Finding the pressure that gives Ta3VO10 (Pm) a chosen lattice parameter a

At what pressure does the lattice parameter a of Ta3VO10 (Pm) reach 3.8500 Å, to within 0.0040 Å? We answer this with calculations using revPBE+D3(BJ)-ATM in the unnamed plane-wave code. The choice is restricted to 0, 2.5, 5 and 10 GPa, since these are the only settings at which a run can be made.

The first run, at 0 GPa, gives 3.9279 Å.
So far the value is too high. Physics gives a clear hint here: pressure usually shortens the lattice parameters. Following that hint, we move to 5 GPa and obtain 3.8827 Å.
A linear estimate from the last two runs puts the target near 8.6 GPa. The nearest setting we can use is 10 GPa, and it gives 3.8486 Å.
This result lies within the tolerance, which completes the search.